Which pressure gives Co6WMo (P-6m2) a density of states near the Fermi level of 0.793 states/eV per atom? The tolerance is 0.006 states/eV per atom. Runs with PBEsol in FLEUR MaX-R8.1 settle this. Before these calculations, all structures were relaxed with PBE. The permitted settings are 0, 5, 10, 15 and 20 GPa. Runs at other settings are not possible.

A first calculation at 15 GPa yields 0.879 states/eV per atom. The value is too high. One run gives no direction. The second run, at 10 GPa, yields 0.848 states/eV per atom. The last two runs define a straight line. It meets the target at about 1.1 GPa. At 0 GPa, the nearest setting, the value is 0.795 states/eV per atom. This lies within the tolerance, and the search ends.